## Finding the biaxial strain in the (11-20) plane that gives GaAlN2 (P3m1) a target density

You vary the biaxial strain in the (11-20) plane for GaAlN2 (P3m1) until its density comes to 4.57 g/cm³ within 0.01 g/cm³. The calculations run in VASP 6.6.1 with PBE. For this task, you pick your runs from -1.5, -0.75, 0, +0.75 and +1.5 % and from nothing else.

You start at 0 % and obtain 4.62 g/cm³.

So far the result is too high. We know that stretching a crystal usually lowers its density. This tells us which side to search, and the next run uses +0.75 %, which gives 4.57 g/cm³.

This lies within the tolerance, so the search stops.